The thickness of a film with (010) faces at which the mean nearest-neighbour distance of Al2CuAg (Cm) reaches 2.577 Å within 0.002 Å is sought. It is determined by PET-OMAD-S calculations with UPET 0.3.1. Runs are restricted to 4.4, 5.9, 7.4 and 8.9 Å, and no other settings can be used.

Starting at 7.4 Å, the result is 2.571 Å.
Since the result is too low and one run does not show the direction, 5.9 Å is tried next. The result is 2.539 Å.
Going the other way, a run at 8.9 Å gives 2.577 Å.
Since the target is reached within the tolerance, the search is complete.